**Screening single layers for a target ionisation energy**

This search aimed to find, among 10 single layers, one whose ionisation energy came within 0.08 eV of 7.05 eV. Each candidate was calculated in turn with HSE06 using VASP 6.6.1. The crystal structures had been relaxed with PBE+D3(BJ) before these calculations were made. For each candidate, the band gap from earlier calculations is collected in the table below.

```
candidate    band gap (eV)
TiIrBr6               2.49
WMo3S8                2.40
NaBH4O4               6.24
As2Te3                1.01
NbIBrO                1.88
V2O5                  3.58
SbBrO                 2.60
TiSe2                 1.40
Sb2TeSeS              1.06
Bi3SbTe3Se3           0.92
```

The choice was guided by earlier results for single layers, in which a larger band gap mostly went with a higher ionisation energy.

1. The first candidate was NbIBrO, whose ionisation energy came out as 6.09 eV.
2. The value fell short of the target, and V2O5, whose band gap of 3.58 eV was larger, was calculated next. It gave 9.84 eV.
3. A straight line through the last two results placed the target at a band gap of about 2.32 eV. Of the remaining candidates, WMo3S8 came nearest, with 2.40 eV, and gave 6.30 eV.
4. From the last two results, a straight line suggested a band gap of about 2.65 eV. Among those left, SbBrO was nearest at 2.60 eV, and its result was 7.39 eV.
5. Since the result was too high, the next candidate was chosen with a smaller band gap. This was TiIrBr6 (2.49 eV), which gave 6.68 eV.

No candidate was found to meet the requirement. From the computed values and the search rule, the band gap of the wanted crystal was expected to lie between 2.49 eV and 2.60 eV. None of the candidates not yet calculated fell there. The best result remained 7.39 eV, obtained for SbBrO, after five runs in total.